This search varies the biaxial strain in its plane for WS2 (single layer). The target mean nearest-neighbour distance is 2.417 Å, within 0.001 Å. Each run is a calculation with PBEsol in GPAW 26.7.0. The available settings are 0, +1, +2 and +3 %. No other setting can be run.

First run at 0 %. Result: 2.407 Å. Result so far: too low. From physics, stretching a crystal usually moves its atoms apart. The search therefore continues with +1 %, which gives 2.412 Å.

A straight line through the last two runs reaches the target at about +2.0 %. The nearest available setting is +2 %. It gives 2.417 Å. This matches 2.417 Å within the tolerance. The search stops after three runs.